# Dependence of the Debye temperature of TaP (I4_1md) on share of P replaced by As, with a search for a set value

For TaP (I4_1md), the share of P replaced by As is sought at which the Debye temperature comes to 406.3 K, with a tolerance of 4.0 K. Each run uses PBEsol as implemented in VASP. The available runs are restricted to the settings 0, 25, 50, 75 and 100 %.

A first calculation at 75 % gives 390.4 K. The value is too low, but one run alone does not indicate the direction of change, so a second run follows at 50 %, giving 408.5 K. With this result the target of 406.3 K is met within the tolerance, and the search ends. An interpolation between the runs gives about 53.0 % for exactly 406.3 K.